On the share of W replaced by Hf required for a prescribed volume per atom of W3MoN4 (Pmn2_1)

The aim is to identify the share of W replaced by Hf for which W3MoN4 (Pmn2_1) exhibits a volume per atom of 10.700 Å³ within 0.050 Å³. The calculations employ LDA as implemented in the unnamed code. Calculations could be carried out only at 0, 33.3, 50, 83.3 and 100 %.

We begin at 50 %, which gives 10.326 Å³.

The first value is below the target, and a single point cannot show the trend. A run at 83.3 % therefore follows, giving 10.724 Å³. This meets the target: at 83.3 %, the value is 10.724 Å³, after two runs in total.